Co7Cu2Ag3 (P3m1): pressure required for a target lattice parameter a

The task is to find the pressure that brings the lattice parameter a of Co7Cu2Ag3 (P3m1) to 2.628 Å, within 0.002 Å, with SevenNet-0 calculations in SevenNet. No settings other than 0, 2.5, 5 and 10 GPa were accessible to the calculations.

Starting at 0 GPa, the result is 2.649 Å. The value so far is too high. Since pressure usually shortens the lattice parameters, the next setting is 2.5 GPa, which gives 2.639 Å. Drawn through the last two runs, a straight line meets the target at about 5.2 GPa. The next run is at 5 GPa, the nearest setting, and gives 2.629 Å. With this value inside the tolerance, no further runs are needed.